# Screening crystals that contain phosphorus for a target density

Which of 13 crystals that contain phosphorus has a density of 3.457 g/cm³, within 0.080 g/cm³? The density is calculated for one candidate at a time with PW91 in GPAW.

For each candidate, the mean atomic mass is already known:

```
candidate          mean atomic mass (u)
Sr2P2CCl2 (C2/m)                     46
Al2SbP (Pmn2_1)                      52
Al2GaInP4 (P3m1)                     45
Al4As3P (Amm2)                       45
Mg3P2 (Pn-3m)                        27
GaAlP2 (P-4m2)                       40
InP (zinc blende)                    73
Ga5InAs3P3 (Pm)                      65
YScP2 (P4/mmm)                       49
LaP (rock salt)                      85
Ga5InSbAs2P3 (Pm)                    69
Al2GaP3 (Imm2)                       36
GaP (rock salt)                      50
```

For crystals that contain phosphorus, earlier results suggest that the density is mostly higher where the mean atomic mass is higher. The choice of candidates follows this trend.

The first candidate is Sr2P2CCl2, with a density of 2.764 g/cm³.

The value falls short of the target. Next is Al2SbP, which has a higher mean atomic mass (52 u), and it gives 3.435 g/cm³.

Since the value is within the tolerance, this crystal is the answer, and no further crystals need to be checked.